This study identifies, by calculation, the thickness of a film with (110) faces required for the minimum direct gap of CdSe (zinc blende) to equal 1.867 eV within 0.030 eV. All runs use PBE as implemented in VASP. The settings considered here are limited to 4.4, 6.6, 8.8 and 11 Å.

Starting at 8.8 Å, we obtain 1.358 eV. This falls short of the target, and a single run does not indicate the direction of change, so a second run is performed at 6.6 Å, giving 1.463 eV. The last step moved in the right direction but not far enough, so the next run is at 4.4 Å, further along. It gives 1.885 eV. The result agrees with 1.867 eV to within the tolerance, so the search ends here, after three runs in total.